Here 8 films that contain titanium are searched for a density of states near the Fermi level of 1.1 states/eV per atom, within 0.1 states/eV per atom, with one candidate at a time calculated by PBEsol in VASP.

Earlier calculations provide the mean nearest-neighbour distance for every candidate, as collected in the following table.

| candidate | crystal structure | film | mean nearest-neighbour distance (Å) |
|---|---|---|---|
| TiMoC(100) | I-4m2 | 8.5 Å | 2.0330 |
| TiW3(111) | – | 7 Å, Ti at the surface | 2.6154 |
| ZrTiCN(110) | P4/mmm | 11.2 Å | 2.1495 |
| TiVCN(110) | P4/mmm | 4.1 Å | 1.9938 |
| TiAl2CoNi2(010) | Amm2 | 4.0 Å | 2.2728 |
| Ti2WSi6(100) | C2/m | 8.1 Å | 2.4926 |
| Ti3In(0001) | P6_3/mmc | 7.1 Å | 2.8473 |
| Ti2CN(010) | Pmmn | 6.4 Å | 2.0717 |

Among films that contain titanium, a larger mean nearest-neighbour distance has mostly gone with a higher density of states near the Fermi level in earlier results, and this guides the search.

The first candidate is TiAl2CoNi2(010), and its density of states near the Fermi level comes out as 0.7 states/eV per atom.

That is too low, so a crystal with a larger mean nearest-neighbour distance comes next: Ti2WSi6(100), whose mean nearest-neighbour distance is 2.4926 Å. It gives 0.5 states/eV per atom.

For Ti2WSi6(100), the result moved away from the target, against the rule of thumb, so the mean nearest-neighbour distance is evidently not all that counts. The search goes on. Next, because the value is too low, comes Ti3In(0001), whose mean nearest-neighbour distance of 2.8473 Å is larger. Its result is 2.2 states/eV per atom.

By a linear estimate from the last two results, the target corresponds to a mean nearest-neighbour distance of about 2.6178 Å. The closest remaining candidate, TiW3(111) at 2.6154 Å, gives 1.1 states/eV per atom.

The crystal thus meets the target within the tolerance, and the search ended.